Which pressure gives YTaO4 (P-4m2) a density of 8.42 g/cm³, within 0.01 g/cm³? Calculations with PBEsol in ABINIT 10.8.3 settle this. Only 0, 2, 4 and 6 GPa are available as settings for the runs.

Starting at 0 GPa, we obtain 8.25 g/cm³.

So far the result is too low. We know that pressure raises the density, so the next run uses 4 GPa and gives 8.42 g/cm³. The result falls within the tolerance, and we stop after two runs.